# Transverse strain of AlP (zinc blende) as a function of strain along [001] under uniaxial stress

Question: at which strain along [001] under uniaxial stress does the transverse strain of AlP (zinc blende) reach 0.38 %, within 0.07 %? The answer is obtained from PBE calculations in GPAW. Calculations are available only at -2, -1, +1 and +2 %.

The search begins at -2 % with a result of 0.67 %. It is known that a crystal that is stretched in one direction usually shrinks across it. As the value so far is too high, the search continued with +1 %. The result was -0.32 %. A straight line through the last two runs reaches the target at about -1.1 %. The nearest available setting is -1 %, which gives 0.33 %. This is within the tolerance of the target, and the search ends.